**Work function of CrSe2 (single layer) as a function of strain along the line at right angles to a shortest lattice vector under uniaxial stress**

Using LDA in CP2K 2026.2, I searched for the strain along the line at right angles to a shortest lattice vector under uniaxial stress at which CrSe2 (single layer) has a work function of 5.486 eV, within 0.008 eV. Calculations are possible at 0, +1, +2 and +4 % only, and at no other setting.

A first calculation at +2 % gives 5.462 eV. That is too low, and one run does not show which way to go, so I made a second run at 0 %. It gives 5.414 eV. The last step went the wrong way, so I ran +4 %, on the other side. It gives 5.501 eV. No available setting meets the target. The results for the neighbouring settings +2 % and +4 % enclose 5.486 eV, yet both fall outside the tolerance. I list +4 % as the closest, with 5.501 eV, and linear interpolation between the two gives about +3.2 %.